Calculations with PBEsol in VASP were run one candidate at a time to find which of 8 films that contain copper had a maximum atomic spin moment of 1.897 μB, within 0.050 μB. Before these calculations, the structures were relaxed with PBE.

Before the search began, we collected the density of states near the Fermi level of each candidate from earlier calculations, as shown in the table.

\begin{tabular}{lrrr}
\hline
candidate & crystal structure & film & DOS within 0.2 eV of the Fermi level (states/eV per atom) \\
\hline
CoNiCu(010) & Imm2 & 9.0 Å & 1.284 \\
MnAl2Cu(110) & P4/mmm & 6.0 Å & 0.527 \\
Fe2CuAuSb2(001) & – & 8 Å, Sb at the surface & 1.169 \\
Fe2CuAuBi2(001) & – & 8 Å, Bi at the surface & 1.121 \\
MnAlCoCu(110) & P4mm & 8.3 Å & 0.601 \\
Co3NiCu2(100) & C2/m & 8.3 Å & 1.357 \\
Fe2CuAuP2(001) & – & 8 Å, P at the surface & 1.228 \\
FeCuSe2(11-20) & P3m1 & 3.9 Å & 1.003 \\
\hline
\end{tabular}

The choice of the next candidate followed earlier results for films that contain copper, in which a higher density of states near the Fermi level was mostly accompanied by a smaller maximum atomic spin moment.

1. We started with Fe2CuAuBi2(001), which gave 2.721 μB.
2. Because the last result was too high, Co3NiCu2(100), with a higher density of states near the Fermi level of 1.357 states/eV per atom, was calculated next and gave 1.741 μB.
3. The last two results, joined by a straight line, suggested a density of states near the Fermi level of about 1.319 states/eV per atom. The next run was therefore for CoNiCu(010), at 1.284 states/eV per atom, and gave 1.869 μB.

This crystal met the requirement, and no further candidates were checked.